Calculations with MACE-MPA-0 in MACE are used to find the biaxial strain in the (111) plane at which the volume per atom of AlN (rock salt) comes to 8.57 Å³, within 0.03 Å³. Calculations can be run only at the settings -2, -1, 0, +1 and +2 %, so the answer has to be taken from among these values.

At 0 %, the first run yields 8.28 Å³. It is known that stretching a crystal usually gives it more volume. As the value obtained so far is too low, the search moves to +1 %, and the result there is 8.43 Å³. Following a straight line through the last two runs, the target lies near +1.9 %. The next run uses +2 %, the nearest setting, and gives 8.59 Å³. The target, 8.57 Å³, is reached within the tolerance, so the search ends.

All runs from the preceding steps appear in the table below, kept in the order in which they were made.

| strain (%) | volume per atom (Å³) |
|---|---|
| 0 | 8.28 |
| 1 | 8.43 |
| 2 | 8.59 |